The question addressed here is at which share of Nb replaced by V the mean nearest-neighbour distance of YNb6Sn6 (P6/mmm) reaches 2.84 Å, within 0.01 Å. It is answered by r2SCAN calculations in VASP 6.6.1. The set of settings at which runs are possible is limited to 0, 16.7, 66.7, 83.3 and 100 %.

Starting at 83.3 %, the calculation returns 2.81 Å. This is too low, and a single run does not show in which direction to move. A second run is therefore made at 16.7 %, giving 2.90 Å. A linear estimate from the last two runs gives about 61 %. Since 66.7 % is the nearest available setting, it is used next, yielding 2.84 Å. The result is within the tolerance, so the search is complete after three runs.